Which biaxial strain in the (001) plane gives Al5Ru3Mo3 (Cm) an in-plane stress of −3.3 GPa, within 0.6 GPa? To find out, we ran LDA calculations in SIESTA 5.4.2 at several settings. We were able to run the calculations at -2.4, -1.2, +1.2 and +2.4 %, and at no other settings.

The initial setting is +2.4 %, and it gives 4.5 GPa. Because more stretching needs more tensile stress, a result that is too high tells us which side of the range to try next. We therefore choose −1.2 % and obtain −3.3 GPa. The search is therefore complete after two runs.